This search looked among 8 crystals that contain sodium for one with a band gap of 2.01 eV, within 0.06 eV, calculating one candidate after another with PBE in VASP. Values of the formation energy from earlier calculations are given below for all candidates.

| candidate | structure | formation energy (eV/atom) |
|---|---|---|
| Na3CuCl4 | P-43m | -1.42 |
| KNaTaAsO6 | F-43m | -1.97 |
| NaBiTe2 | P3m1 | -0.41 |
| NaAuSe | Cmme | -0.53 |
| K2NaMoF6 | Fm-3m | -2.64 |
| NaSnBr2F | P4/mmm | -1.44 |
| Na2TiPbO4 | I-4m2 | -1.85 |
| Na2TaNbO6 | R-3 | -2.60 |

The candidates were ordered using earlier results for crystals that contain sodium: in those, a higher formation energy mostly meant a smaller band gap.

The calculation for Na2TiPbO4, taken first, gave 0.72 eV.

This was too low, so a crystal with a lower formation energy came next: K2NaMoF6, whose formation energy was -2.64 eV/atom. It gave 2.11 eV.

By a straight line through the last two points, the target lay at a formation energy of about -2.58 eV/atom. Among the remaining candidates Na2TaNbO6 was nearest (-2.60 eV/atom) and gave 2.27 eV.

With Na2TaNbO6, the result moved away from the target despite its formation energy. The rule of thumb did not hold here, and the search went on. Since the value exceeded the target, KNaTaAsO6, with its higher formation energy of -1.97 eV/atom, was taken next, giving 1.98 eV.

This one fell within the tolerance and was taken as the result of the search for 2.01 eV.